The search covers 8 crystals of three elements, with a target minimum direct gap of 0.98 eV and a tolerance of 0.10 eV. The minimum direct gap of one candidate at a time is calculated with HSE03 in VASP. All structures were relaxed with r2SCAN before these calculations. The mean atomic mass of each candidate is already known and is listed below.

| candidate | structure | mean atomic mass (u) |
|---|---|---|
| NaGaSe2 | R-3m | 62.66 |
| CsScSe2 | R-3m | 83.95 |
| MgCo2O4 | Pmmn | 29.45 |
| MgZnO2 | R3m | 30.42 |
| ScGaO3 | Pnma | 32.54 |
| Li2PdI6 | I4/mmm | 97.97 |
| HfTiSe4 | P2_1/m | 90.37 |
| GaInO3 | P6_3/mmc | 46.51 |

In earlier results for crystals of three elements, the minimum direct gap is mostly smaller when the mean atomic mass is higher. This relation is used to select the next candidate. For NaGaSe2, the first candidate, the minimum direct gap comes out as 1.53 eV. The value lies above the target, so CsScSe2, whose mean atomic mass is higher at 83.95 u, is calculated next. It gives 2.73 eV. Against the rule of thumb, CsScSe2 moved the result away from the target. The mean atomic mass is therefore not the only factor, and the search goes on. With the result too high, the search turns to a higher mean atomic mass. Li2PdI6, with 97.97 u, gives 0.91 eV. This lies inside the tolerance, which identifies this crystal as the one sought.